Question: which of 11 crystals of space group Fm-3m has a band gap of 0.77 eV, within 0.10 eV? We calculate the band gap one candidate at a time, using PBEsol in the unnamed plane-wave code.

The table below shows the formation energy for each candidate. These values come from earlier calculations.

| candidate | formation energy (eV/atom) |
|---|---|
| Ca2TaAlO6 | -3.11 |
| HfZn3 | -0.09 |
| Ba2TiMoO6 | -2.87 |
| Ba2ZrHfO6 | -3.40 |
| Sc6Ga2O | -1.03 |
| Cs2HfI6 | -1.47 |
| TaAlPb2O6 | -2.28 |
| LiAg7 | -0.07 |
| K2SeBr6 | -1.06 |
| BaSrMn2O6 | -2.28 |
| BaCaZr2O6 | -3.28 |

We pick candidates using earlier results for crystals of space group Fm-3m. In that group, a higher formation energy mostly means a smaller band gap.

1. For HfZn3, the first candidate, we get 0.00 eV.
2. This is too low. So we pick a crystal with a lower formation energy: Sc6Ga2O, at -1.03 eV/atom. It gives 0.00 eV.
3. Too low. We move to a lower formation energy and try Cs2HfI6 (-1.47 eV/atom). The result is 2.02 eV.
4. A straight line through the last two results puts the target at a formation energy of about -1.20 eV/atom. Of the remaining candidates, K2SeBr6 comes nearest (-1.06 eV/atom). It gives 1.49 eV.

The search has stopped without a match. Going by the results so far and the search rule, the wanted crystal should have a formation energy between -1.06 eV/atom and -1.03 eV/atom. None of the untried candidates falls in that range. The closest result was K2SeBr6's, at 1.49 eV.